Which share of Se replaced by S gives Sc2TeSe2 (R3m) the volume per atom we want?

At which share of Se replaced by S does the volume per atom of Sc2TeSe2 (R3m) reach 25.753 Å³, to within 0.100 Å³? Calculations with r2SCAN+rVV10 in the unnamed plane-wave code can answer that. Runs are possible at 0, 25, 50, 75 and 100 %, and at no other settings.

To begin with, a calculation at 50 % yields 24.771 Å³. Since the result falls short and one run cannot tell the direction, another run at 0 % is made. The result is 25.783 Å³. With that, the target of 25.753 Å³ is met within the tolerance after two runs.